The aim is to find the strain along [1-100] under uniaxial stress at which the band gap of ZnS (R3m) reaches 3.30 eV, within 0.01 eV. This is determined with HSE06 calculations in the unnamed code. Structural relaxation had been carried out beforehand with r2SCAN. Runs are available at -4.5, -3, -1.5 and 0 % and at no intermediate or further settings.

The run at 0 % is the first and gives 3.44 eV.

The first run used a setting at one end of the available range, and the result was too high. Only settings on one side are therefore left, and -1.5 % was run next. It gave 3.40 eV.

A linear estimate based on the last two runs gives -5.2 %. This is rounded to the nearest available setting, -4.5 %, which gives 3.30 eV.

The result is within the tolerance, which ends the search. In total, three runs were needed.